# Ti2CN (P-3m1): determination of the strain along [0001] under uniaxial stress that yields a target volume per atom

This section describes a search for the strain along [0001] under uniaxial stress that brings the volume per atom of Ti2CN (P-3m1) to 9.763 Å³, with a tolerance of 0.006 Å³. All runs use GFN1-xTB in tblite. Calculations can be performed only at 0, +0.75, +1.5 and +2.25 %.

Starting at 0 %, the first result is 9.640 Å³.
The value obtained so far is too low. Since stretching a crystal usually gives it more volume, the next run is made with +0.75 %, which gives 9.678 Å³.
From a linear estimate based on the last two results, the target is expected near +2.43 %. The closest setting that can be used is +2.25 %, where 9.759 Å³ is obtained.
With this result inside the tolerance, the search is complete after three runs.